Finding the biaxial strain in the (100) plane that gives CuSnO2 (Imma) a chosen mean nearest-neighbour distance

In this search, the setting that changes is the biaxial strain in the (100) plane, and the goal is a mean nearest-neighbour distance of 2.0148 Å for CuSnO2 (Imma), within 0.0006 Å. All runs use PBEsol in VASP 6.6.1. It helps to keep in mind that the calculations cover just -1, 0, +1 and +2 %, and nothing beyond these settings.

At 0 %, the starting point, the result is 2.0067 Å.

The value so far is too low. Since stretching a crystal usually moves its atoms apart, the next setting to try is +2 %, on the side this points to. It gives 2.0145 Å.

This is close enough to the target of 2.0148 Å, so the search stops after two runs.